Calculations with PBE+D3(BJ), performed in VASP, are used to determine the biaxial strain in the (001) plane at which the minimum direct gap of BiI (C2/m) equals 0.523 eV to within 0.010 eV. Within this study, a crystal can be evaluated at 0, +1.5, +3 and +4.5 % only.

The initial setting is 0 %. This gives 0.601 eV.

The first run lay at the limit of the available settings, and its value is too high. Of the settings left, +3 % is taken next. The result is 0.434 eV.

According to a linear estimate based on the last two runs, the target should be met at about +1.4 %. At +1.5 %, the nearest setting that can be used, the result is 0.521 eV.

This value satisfies the tolerance, and the search therefore ends.

For reference, all runs discussed so far are collected below, in chronological order.

| strain (%) | minimum direct gap (eV) |
|---|---|
| 0 | 0.601 |
| 3 | 0.434 |
| 1.5 | 0.521 |